Tuning the lattice parameter a of NbFeSb (half-Heusler) by share of Sb replaced by As

To determine the share of Sb replaced by As that gives NbFeSb (half-Heusler) a lattice parameter a of 5.7042 Å (within 0.0100 Å), I performed calculations with PBEsol in Quantum ESPRESSO. The available data are limited to the settings 0, 25, 50, 75 and 100 %.

I started the search at 50 %, where the value comes out as 5.7700 Å.

The result exceeds the target. To learn which way to proceed, I ran a second calculation at 100 %, with the result 5.6365 Å.

Drawing a straight line through the two most recent points, I expect the target at about 75 %. The nearest setting I can use is 75 %, giving 5.7050 Å.

The result falls within the tolerance, and three runs were enough to reach it.